## Screening the band gap of crystals of space group Imm2

The search covers 9 crystals of space group Imm2, looking for a band gap of 2.2 eV with a tolerance of 0.1 eV. Each candidate is calculated separately with LDA in GPAW. The calculations rest on structures relaxed earlier with PBE+D3(BJ). Each candidate comes with a known mean atomic mass, listed here.

```
candidate	mean atomic mass (u)
AlB3P2N2	18.7
Zn2CdSnO4	53.2
GaB3P2N2	24.0
InB3P2N2	29.7
HgO	108.3
In2Se3	93.3
AlB3As4	44.9
AlB3N4	14.4
AlB3P4	22.9
```

Within crystals of space group Imm2, those with a higher mean atomic mass have mostly shown a smaller band gap in earlier results, and the selection follows this rule.

1. The search opens with AlB3P4, at 0.5 eV.
2. With the result below the target, the search moves to a lower mean atomic mass and takes AlB3N4 (14.4 u), which gives 2.2 eV.

This crystal meets the target of 2.2 eV, so the search ends after two runs.